We look for the share of Se replaced by Te at which Zr2SeS3 (single layer) has a band gap of 0.562 eV (to within 0.050 eV), using HSE06 in VASP. We used structures previously relaxed at the PBEsol level. Runs can be performed at 0, 25, 50 and 75 %, but not at any intermediate setting.

The first calculation, at 25 %, yields 1.167 eV. The value is above the target. A second run at 50 % is needed to find the direction, and gives 0.928 eV. A linear estimate from the last two results points to about 88 %, so we run at 75 % and obtain 0.529 eV. This is within the tolerance, so the search ends here after three runs.

All the runs described above appear in the following table, in the order in which they were made.

\begin{tabular}{lr}
\hline
share replaced (\%) & band gap (eV) \\
\hline
25 & 1.167 \\
50 & 0.928 \\
75 & 0.529 \\
\hline
\end{tabular}